Pressure needed for a given mean nearest-neighbour distance of Y2MgGeS6 (P-6m2)

This search looks for the pressure at which Y2MgGeS6 (P-6m2) has a mean nearest-neighbour distance of 2.420 Å, within 0.005 Å. Each run uses PBE in VASP. Runs are available only at 0, 2, 4 and 8 GPa.

Starting at 0 GPa, the calculation gives 2.526 Å. So far the result is too high. Because pressure usually brings the atoms closer together, the search moved to 2 GPa. That run gave 2.492 Å. From a straight line through the last two runs, the target lies at about 6.2 GPa. At 8 GPa, the nearest setting, the result is 2.419 Å. This value lies close enough to the target of 2.420 Å. The search is complete.

Each run described above appears in the table below. The order is the order of computation.

| pressure (GPa) | mean nearest-neighbour distance (Å) |
|---|---|
| 0 | 2.526 |
| 2 | 2.492 |
| 8 | 2.419 |